Task: among 15 crystals of space group R-3m, find one with a maximum zone-centre phonon frequency without LO shift of 612 cm⁻¹, within 20 cm⁻¹. Each candidate is calculated separately with PBE in VASP. For each candidate, the bulk modulus was obtained in earlier calculations. The values are collected here.

| candidate | bulk modulus (GPa) |
|---|---|
| Cs2IF | 12 |
| NaLi6BiO6 | 82 |
| PtPb3S8 | 30 |
| LuTlTe2 | 32 |
| ZrSi5N8 | 239 |
| Ti2Al3 | 95 |
| InCu3O2 | 47 |
| RbNbN2 | 122 |
| Sb | 35 |
| KLuS2 | 46 |
| AlCuO2 | 168 |
| CdPb3S4 | 57 |
| MgS2 | 58 |
| Sn2SeS | 51 |
| Hf3PtS8 | 41 |

In earlier results for crystals of space group R-3m, crystals with a higher bulk modulus mostly show a higher maximum zone-centre phonon frequency without LO shift. That is the rule used here to select candidates.

The first candidate is Ti2Al3, with a maximum zone-centre phonon frequency without LO shift of 341 cm⁻¹. That is too low, so the next candidate should have a higher bulk modulus: AlCuO2, with 168 GPa. It gives 731 cm⁻¹. Taking a straight line through the last two points, the target falls at a bulk modulus of about 146 GPa. Nearest among the rest is RbNbN2 at 122 GPa, giving 617 cm⁻¹. That is within the tolerance, so this crystal is the answer, found after three runs.